Calculations with PBE+D3(BJ) in the unnamed code are used to find at which biaxial strain in the plane normal to [001] the pressure of ZrSe2 (CdI2 type) comes to 0.8 GPa, within 0.2 GPa. Only the settings -3.62, -1.66, -1.04 and +0.28 % can be used.

First run: +0.28 %, giving -0.2 GPa. So far the value is too low. We know that stretching a crystal lowers the pressure in it. The search therefore moves to -1.66 % and obtains 1.5 GPa. A linear estimate from the last two runs puts the target near -0.86 %. We run at -1.04 %, the closest setting, and get 0.9 GPa. This value is within the tolerance of the target. The search took three runs in total.